## Log: mean nearest-neighbour distance of CrO2 (P4_2/mnm) as a function of thickness of a film with (100) faces

Target for CrO2 (P4_2/mnm): a mean nearest-neighbour distance of 1.869 Å, within 0.002 Å. I change the thickness of a film with (100) faces and calculate each setting with PET-OMat-S in UPET 0.3.1. Runs are possible at 4.4, 6.7, 8.9 and 11.1 Å and at no other setting.

Run 1 at 11.1 Å: 1.880 Å.

My starting point was already at the end of the range, and the result there was too high. That leaves only one direction to go, so the next run was 6.7 Å, which gave 1.869 Å. Close enough to 1.869 Å. Search done.